We sought, among 8 crystals of space group C2 that contain sulfur, a crystal with a band gap of 1.439 eV to within 0.030 eV. Candidates were calculated one after another with LDA using SIESTA. The volume per atom of each candidate, known from earlier calculations, is listed in the following table.

```
candidate    volume per atom (Å³)
Te8S                       30.517
Al2Cu2TeS3                 19.610
Zn2Cd4TeS5                 23.593
Ga2Cu2TeS3                 19.937
Li2Ga2TeS3                 21.282
Ga2Au2TeS3                 22.183
Zn2Cd4Te3S3                26.482
ZnCd2S3                    22.228
```

Earlier results establish a tendency within crystals of space group C2 that contain sulfur: those with a larger volume per atom mostly have a smaller band gap. The candidates were chosen with this in mind.

We began with Zn2Cd4Te3S3, for which the band gap is 0.661 eV. The value lies below the target. The next candidate, ZnCd2S3, has a smaller volume per atom of 22.228 Å³ and gives 1.431 eV. As this value matches the target within the tolerance, the search ends with this crystal, after two runs in total.